Which of 9 crystals of space group P2_1 has a minimum optical phonon frequency of 109 cm⁻¹, to within 2 cm⁻¹, is determined by calculating one candidate after another with PET-OMAD-S in UPET 0.3.1. The bulk modulus of each candidate, known from earlier calculations, is listed in the following table.

```
candidate  bulk modulus (GPa)
CdAgIrSn                120.8
HfWO4                   245.8
Cd2SiGeN4               166.4
IrMoGe2                 183.2
ZnH4SeN2                 28.0
Ca2YInTe5                35.1
ZnH4SN2                  29.4
Re2SiGe                 237.3
WMoGe2                  205.0
```

The choice of the next candidate was guided by earlier results for crystals of space group P2_1, according to which the minimum optical phonon frequency mostly rises with the bulk modulus. The first candidate is Re2SiGe, for which a minimum optical phonon frequency of 91 cm⁻¹ is obtained. Since the value is too low, the search moves to a higher bulk modulus. For HfWO4, with 245.8 GPa, 108 cm⁻¹ is obtained. This crystal is thus the one sought, and no further candidates were calculated. In total, two runs were made.